# Finding the share of Hf replaced by Mn that gives Hf3GaC (Cmcm) a target lattice parameter b

For Hf3GaC (Cmcm), we search for the share of Hf replaced by Mn that gives a lattice parameter b of 11.76 Å within 0.02 Å, using PET-OMat-S in UPET. The data set contains runs at 0, 5.56, 8.33 and 16.67 % only.

Starting at 5.56 %, the calculation gives 11.53 Å.

That is too low, and one run does not show which way to go, so a second run follows at 0 %. It gives 11.36 Å.

A linear estimate from the last two runs puts the target near 13.1 %. We run at 16.67 %, the closest setting available, and obtain 11.75 Å.

This lies within the tolerance, so the search stops.

All runs mentioned above appear in the table below, from first to last.

```
share replaced (%),b (Å)
5.56,11.53
0,11.36
16.67,11.75
```